I wanted to find the biaxial strain in the (110) plane at which FeNi6Pt (P4/mmm) has a strain normal to the plane of -0.69 %, give or take 0.07 %, and used PBEsol in VASP to get there. I can only run the calculations at -1, -0.5, +0.5 and +1 %, so the answer has to come from one of those settings.

At -1 % the first calculation gives 0.77 %. So far the value is too high. We know that a crystal that is stretched in a plane usually gets thinner across it, so the next setting I tried was -0.5 %. It gave 0.37 %. From a linear estimate on the last two runs, the target should be at about +0.82 %. I went with +1 %, the nearest option, and it gives -0.68 %. Since this is within the tolerance, I ended the search here.